We search 14 crystals of four elements for an effective hole mass of 0.53 mₑ, within 0.08 mₑ, calculating one candidate at a time with r2SCAN in the unnamed plane-wave code. The next table collects the band gap for each candidate, as found in earlier calculations.

```
candidate	structure	band gap (eV)
Ca2GaAgSe4	I-42m	1.749
BaTiAl2O6	R32	1.893
Zn2AlAgTe4	I-42m	1.583
NbInPb2O6	Amm2	3.325
BeCd5Se3S3	P3m1	1.103
Ga4In2As3P3	Cm	1.119
Li2ScAlO4	P-3m1	4.144
ZnCd3Te2Se2	Fmm2	0.990
B3SbAsP	P3m1	0.613
La2ScAlO6	P4/mmm	3.432
Al3Ga2InSb6	P3m1	0.296
Li2HgSiSe4	Aem2	2.112
HfTiZn2O6	R3	3.478
Al2Ag2TeSe3	C2	1.693
```

For crystals of four elements, earlier results link a larger band gap to a larger effective hole mass in most cases. We let this steer the search.

First we calculate Ca2GaAgSe4, which gives an effective hole mass of 2.14 mₑ. Too high. A smaller band gap should help, so we try Al3Ga2InSb6 (0.296 eV) and get 0.15 mₑ. Joining the last two results with a straight line, we expect the target near a band gap of 0.573 eV. The nearest candidate left is B3SbAsP, with 0.613 eV. It yields 0.24 mₑ. The last two results, on a straight line, place the target at a band gap near 1.634 eV. Zn2AlAgTe4 lies closest with 1.583 eV and gives 0.29 mₑ. The value is too low. Next comes Al2Ag2TeSe3, whose band gap of 1.693 eV is larger, and it gives 0.42 mₑ. After five runs, we stop the search. The rule and the results point to a band gap between 1.693 eV and 1.749 eV, and no candidate we have not yet tried lies in that window. Al2Ag2TeSe3 comes closest, with 0.42 mₑ.